Among 11 crystals of four elements, we search for one whose Debye temperature equals 315.89 K to within 6.00 K. Each candidate is calculated in turn with SevenNet-0 in SevenNet.

The table below lists the mean atomic mass of each candidate, which is already known.

| candidate | structure | mean atomic mass (u) |
|---|---|---|
| ScFeSb2O6 | R3m | 44 |
| Sr2TiPbO6 | P4mm | 53 |
| SrTi2PbO6 | I4mm | 49 |
| Lu2SiGeO7 | Pm | 51 |
| Al2Ga2SiO8 | Cm | 27 |
| Fe2CoNi3Pd2 | C2/m | 70 |
| Na6Li2HfO6 | P1 | 28 |
| NiPdPtRu | Pmmm | 115 |
| AlGaPN | Pmm2 | 35 |
| TiMoCN | R3m | 42 |
| Zn7HgTe2S6 | P3m1 | 69 |

The choice of candidates is guided by earlier results for crystals of four elements, in which a higher mean atomic mass usually came with a lower Debye temperature. The search starts with TiMoCN, whose Debye temperature is found to be 450.40 K. Being above the target, this result leads us to Fe2CoNi3Pd2, which has a higher mean atomic mass of 70 u. The calculation returns 335.55 K. This is too high, so a crystal with a higher mean atomic mass is chosen next: NiPdPtRu, with a mean atomic mass of 115 u. It gives 314.34 K. Since this result falls within the tolerance, this is the crystal that was sought, found after three runs.